### Searching among point defects in crystals that contain lead for a given maximum gap near the Fermi level

Among 13 point defects in crystals that contain lead, the search is for a crystal with a maximum gap near the Fermi level of 2.75 eV, within 0.10 eV, and the candidates are taken one by one and calculated with r2SCAN using the unnamed code. The table below gives the distance to the site's neighbours of the candidates, taken from earlier calculations.

| candidate | crystal structure | defect | mean distance to neighbours (Å) |
|---|---|---|---|
| Sn3Pb3SeS5 | Cm | 11.1% Li | 2.906 |
| CdPb4Te5 | I4/m | Sb-doped, cell of 40 atoms | 3.095 |
| CaMo2PbO8 | I-4 | 12.5% Cl | 2.438 |
| PbSb2O6 | P-31m | Sn-doped, cell of 54 atoms | 2.067 |
| Pb7Se2S5 | P-1 | Al-doped, cell of 28 atoms | 2.760 |
| Pb3TeS2 | P-3m1 | As-doped, cell of 24 atoms | 3.029 |
| MgPb5Se4S2 | C2/m | Sn-doped, cell of 48 atoms | 3.051 |
| Pb3TeSeS | P3m1 | In-doped, cell of 24 atoms | 2.986 |
| CaHf2PbO6 | Imm2 | La-doped, cell of 40 atoms | 2.484 |
| SnPbTeS | R3m | Al-doped, cell of 28 atoms | 2.389 |
| Ti3Pb2O8 | C2/m | Sb-doped, cell of 26 atoms | 1.990 |
| Sn2PbTeSe2 | P2_1 | Au-doped, cell of 24 atoms | 3.118 |
| Pb8Te3Se5 | P2/m | Li-doped, cell of 32 atoms | 3.054 |

Among point defects in crystals that contain lead, a larger distance to the site's neighbours has mostly gone together with a smaller maximum gap near the Fermi level in earlier results, which provides a guide for the search.

Starting with La-doped CaHf2PbO6, the calculation gives a maximum gap near the Fermi level of 3.80 eV.

The result is too high, so a candidate with a larger distance to the site's neighbours is needed, and Sn3Pb3SeS5 with 11.1% Li, at 2.906 Å, gives 0.33 eV.

The result lies below the target, so the next candidate should have a smaller distance to the site's neighbours. This is Al-doped Pb7Se2S5, whose distance to the site's neighbours is 2.760 Å, and it yields 0.90 eV.

After three runs, the search ends without a match. Taken together with the rule that guided the selection, the results so far place the wanted crystal at a distance to the site's neighbours between 2.484 Å and 2.760 Å, yet none of the candidates still untried falls within that interval. The closest result obtained was that of La-doped CaHf2PbO6, at 3.80 eV.